### Finding the strain along [11-20] under uniaxial stress that brings AlGa2N3 (P3m1) to a chosen mean nearest-neighbour distance

At which strain along [11-20] under uniaxial stress does the mean nearest-neighbour distance of AlGa2N3 (P3m1) reach 1.9325 Å, within 0.0004 Å? Calculations with PW91 in SIESTA 5.4.2 answer this. We can compute the crystal only at -1.5, 0, +1.5 and +3 %.

The first run, at 0 %, gives 1.9383 Å. The current value is too high. It is known that stretching a crystal usually moves its atoms apart, so the search shifts to -1.5 % and finds 1.9323 Å.

That is within the tolerance, so the search stops here. An interpolation between the runs places exactly 1.9325 Å near -1.45 %.